# Screening films that contain gallium by ionisation energy

The question is which of 13 films that contain gallium has an ionisation energy of 5.957 eV, within 0.080 eV. The ionisation energy is calculated with PBEsol in the unnamed code, one candidate at a time. For reference, the table gives the mean nearest-neighbour distance of all candidates. The numbers are from earlier calculations.

| candidate | crystal structure | film | mean nearest-neighbour distance (Å) |
|---|---|---|---|
| MgGa2SiN4(100) | I-42m | 9.1 Å | 1.82 |
| Ga2AsP(11-20) | P3m1 | 7.8 Å | 2.35 |
| Sc2Al3GaN6(10-10) | – | 9 Å, Sc at the surface | 1.92 |
| AlGaIn2Sb4(11-20) | P3m1 | 11.2 Å | 2.70 |
| Ga3Bi2P(100) | Imm2 | 4.2 Å | 2.44 |
| Al2GaInP4(11-20) | R3m | 7.9 Å | 2.36 |
| Ga2In3As2P3(11-20) | R3m | 6.1 Å | 2.47 |
| AlGa4InAs2P4(010) | Cm | 5.9 Å | 2.38 |
| GaAlN2(100) | P-4m2 | 14.1 Å | 1.89 |
| Sc3GaIn2N6(010) | C2/m | 14.4 Å | 2.15 |
| GdGaO3(001) | C2/m | 5.8 Å | 1.91 |
| GaInO3(0001) | R-3 | 14.1 Å | 1.99 |
| Ga5SbAs4(010) | Cm | 6.1 Å | 2.46 |

For films that contain gallium, earlier data link mean nearest-neighbour distance and ionisation energy in opposite directions. A larger mean nearest-neighbour distance mostly comes with a lower ionisation energy. The search follows this link.

1. The first crystal tried is Sc2Al3GaN6(10-10), with an ionisation energy of 3.856 eV.
2. The value falls short of the target. The search moves to a smaller mean nearest-neighbour distance. MgGa2SiN4(100) has 1.82 Å and gives 5.949 eV.

This crystal reaches 5.957 eV within the tolerance. The search stops here.